The task in this entry is to find the biaxial strain in the (100) plane at which the density of Ni3Cu3Sn2 (Pmm2) comes to 9.35 g/cm³, with a tolerance of 0.02 g/cm³. I use r2SCAN in VASP. For this question I am restricted to runs at 0, +1, +2 and +3 %.

Beginning with 0 %, I get 9.49 g/cm³.

So far the result is too high. It is known that stretching a crystal usually lowers its density. This points me to +2 %, and that run gives 9.29 g/cm³.

From the last two runs, a straight line points to about +1.4 %. At +1 %, the nearest available setting, the result is 9.39 g/cm³.

The target of 9.35 g/cm³ lies between the results for +1 % and +2 %, which are neighbouring settings, but neither result is within the tolerance. The closest is +1 %, with 9.39 g/cm³. A straight line between the two results reaches the target at about +1.4 %.